### Crystals of space group C2/m screened for a given band gap

Calculations with PBEsol in GPAW were run one candidate at a time to find which of 15 crystals of space group C2/m had a band gap of 2.752 eV, within 0.200 eV. The crystal structures had been relaxed beforehand with PBE.

The known mean atomic mass of each candidate is given below.

| candidate | mean atomic mass (u) |
|---|---|
| Mn2Fe3 | 55.5 |
| Na3Li2Cl5 | 26.0 |
| Zr2TiSiO8 | 32.2 |
| WP2 | 81.9 |
| LuAlSe3 | 87.8 |
| Sn2Te2SeS | 100.6 |
| NaZr2CoF11 | 31.6 |
| GaBiO3 | 65.3 |
| TiO2 | 26.6 |
| TaNb3O8 | 49.0 |
| LiTaO3 | 47.2 |
| InCu7O4 | 52.0 |
| Na3In2Cl5 | 47.6 |
| Na2LiBi3S6 | 72.7 |
| AlInO3 | 38.0 |

Among crystals of space group C2/m, earlier results indicated that the band gap was mostly smaller where the mean atomic mass was higher. The search was guided by this.

1. First, InCu7O4 was calculated, giving a band gap of 0.474 eV.
2. The result was below the target, and we moved to a lower mean atomic mass with Na3Li2Cl5 (26.0 u), which gave 5.125 eV.
3. From the last two results, a linear estimate pointed to a mean atomic mass of about 39.3 u. Among the remaining candidates, AlInO3 was closest, with 38.0 u, and its result was 1.898 eV.
4. Drawing a straight line through the last two results gave a mean atomic mass of about 34.8 u for the target. We chose Zr2TiSiO8, whose mean atomic mass of 32.2 u was nearest among those left, and obtained 1.447 eV.
5. With Zr2TiSiO8, the result moved away from the target although the rule of thumb suggested otherwise, so the mean atomic mass was not the only factor at work. The search continued. Because the last result was too low, TiO2, with a lower mean atomic mass of 26.6 u, was calculated next and gave 2.721 eV.

This was the crystal we had been looking for, and the search ended there.